A minimum direct gap of 4.3 eV, within 0.1 eV, is to be found among 10 crystals of space group R-3c. Calculations with PBE in SIESTA are carried out for one candidate at a time. Prior to these calculations, the structures had been relaxed with r2SCAN. Values of the mean atomic mass, known beforehand for every candidate, are collected in the following table.

```
candidate,mean atomic mass (u)
ScInO3,41.6
AlInO3,38.0
Al2O3,20.4
Sc2O3,27.6
LaGaO3,51.3
LaAlO3,42.8
LaYO3,55.2
GaInO3,46.5
LuInO3,67.6
CaCO3,20.0
```

Among crystals of space group R-3c, earlier results indicate that the minimum direct gap is mostly smaller where the mean atomic mass is higher. The candidates are selected with this in mind.

As the first candidate, LuInO3 is taken. Its minimum direct gap comes out as 1.5 eV. To raise the result, a crystal with a lower mean atomic mass is required, and ScInO3, with 41.6 u, is selected. It gives 2.1 eV. Since the value falls short of the target, a candidate with a lower mean atomic mass is chosen, namely Al2O3 (20.4 u). The calculation yields 6.3 eV. From a straight line through the two most recent results, a mean atomic mass of about 30.5 u is expected to meet the target. The next candidate is Sc2O3, whose mean atomic mass of 27.6 u comes closest, and the result is 4.3 eV. Since this value lies within the tolerance, the crystal is identified as the one that was sought, four runs having been made in all.